To see where the volume per atom of Ca3Ga (Fm-3m) comes to 27.2 Å³ within 0.2 Å³, I varied the pressure and calculated each case with PBEsol in Quantum ESPRESSO. Runs are possible only at 0, 2, 4 and 6 GPa.

Starting at 0 GPa, I got a value of 29.1 Å³. The value so far was too high. Since pressure lowers the volume per atom, I knew which side to go to, and the next run at 2 GPa gave 27.2 Å³. Close enough to the target, so I stopped here.